We look among 15 films with (110) faces for one with an ionisation energy of 5.305 eV, within 0.100 eV. Each candidate is calculated separately with HSE06@PBE in GPAW. Keep in mind that the geometries come from an r2SCAN relaxation carried out beforehand.

The table below lists the band gap for each candidate, taken from earlier calculations.

```
candidate      crystal structure                    film  band gap (eV)
CaC2(110)                 I4/mmm                  10.8 Å          2.810
Ba2MgSO6(110)              Fm-3m                  11.0 Å          3.001
Nb2O5(110)                  C2/m                   7.3 Å          4.593
Li2S(110)           antifluorite                  10.1 Å          4.396
Al2SbAs(110)                   –  9 Å, As at the surface          1.520
ZnS(110)             zinc blende                   3.8 Å          4.000
Na2Se(110)          antifluorite                   9.7 Å          2.905
ZrSiO4(110)             I4_1/amd                   4.7 Å          5.907
BaSe(110)              rock salt                  13.9 Å          2.544
ZnSe(110)            zinc blende                  11.9 Å          2.678
AlN(110)             zinc blende                   9.3 Å          3.929
Li2Se(110)          antifluorite                  12.8 Å          4.000
KCl(110)               rock salt                   6.6 Å          5.365
AgGaS2(110)                I-42d                   4.1 Å          3.640
BeS(110)             zinc blende                  10.3 Å          3.947
```

Earlier results for films with (110) faces show that those with a larger band gap mostly have a higher ionisation energy. We use this to decide which candidate to try next.

1. We start with AlN(110) and obtain 6.576 eV.
2. The value exceeds the target. Next is ZnSe(110), with a smaller band gap, namely 2.678 eV. The calculation gives 6.337 eV.
3. The value exceeds the target, so Al2SbAs(110), with a smaller band gap of 1.520 eV, comes next and gives 5.317 eV.

So this is the crystal we were looking for.